This section searches 13 crystals that contain selenium for a band gap of 1.0 eV, with a tolerance of 0.1 eV. The band gap is calculated for each candidate in turn, with SCAN in GPAW 26.7.0. The calculations start from structures that had already been relaxed with PBE. Already available for all candidates is the mean atomic mass, listed here:

| candidate | structure | mean atomic mass (u) |
|---|---|---|
| ZnCd3Se2S2 | P3m1 | 78.08 |
| Na2Bi2SeS3 | Imm2 | 79.89 |
| Zr3HfSe8 | P-4m2 | 90.33 |
| Na2Li2Se3S | P3m1 | 41.10 |
| Mg2PbSe3 | P-3m1 | 82.12 |
| CdSe | rock salt | 95.69 |
| Zn2SeS | P-4m2 | 60.45 |
| Mg2Zn2TeSeS2 | Pm | 56.26 |
| Pb2SeS | R-3m | 131.36 |
| NaLiSeS | P3m1 | 35.24 |
| GaIn3Se6 | R3 | 88.80 |
| MgCdSe2 | R3m | 73.66 |
| MgCd3Te2Se2 | P3m1 | 96.83 |

For crystals that contain selenium, earlier results suggest that the band gap is mostly smaller where the mean atomic mass is higher. The choice of candidates follows this trend.

Starting with MgCdSe2, the band gap comes out at 1.7 eV.

To bring the value down, a crystal with a higher mean atomic mass is chosen: MgCd3Te2Se2, at 96.83 u. It gives 0.8 eV.

Joining the last two results with a straight line points to a mean atomic mass of roughly 91.68 u. Of those left, Zr3HfSe8, at 90.33 u, is nearest. It gives 0.7 eV.

The result for Zr3HfSe8 does not follow the rule of thumb and lies further from the target. Other factors besides the mean atomic mass play a part, and the search goes on. Since the value is too low, the search turns to a lower mean atomic mass, choosing ZnCd3Se2S2 (78.08 u). It gives 1.1 eV.

Since the value is within the tolerance, this crystal is the answer, and no further crystals need to be checked.